We look for the biaxial strain in the (001) plane at which TiSi2O6 (C2) has a density of 2.444 g/cm³, within 0.009 g/cm³, using PBE calculations in Quantum ESPRESSO. Calculations are available only at the following settings: -3, -2, -1 and 0 %.

At 0 %, the result is 2.419 g/cm³.

The value so far is too low. Since stretching a crystal usually lowers its density, the next run moves to −1 %, which gives 2.464 g/cm³.

The search ends without a match. Settings −1 % and 0 % are neighbours, and their results enclose the target of 2.444 g/cm³, yet both miss the tolerance. Closest is −1 % at 2.464 g/cm³. Linear interpolation places the target near −0.6 %.